Finding the pressure that gives NiPdGe2 (P2_1/m) a chosen density

Runs with PBEsol in the unnamed plane-wave code are used to find the pressure that brings the density of NiPdGe2 (P2_1/m) to 9.06 g/cm³, within 0.03 g/cm³. The choice is limited to 0, 3, 6 and 12 GPa, since runs are possible only there.

The first run, at 12 GPa, gives 9.51 g/cm³. 3 GPa comes next and gives 9.06 g/cm³. It was chosen because the value so far is too high and pressure raises the density. The search therefore ends, since the result is within the tolerance.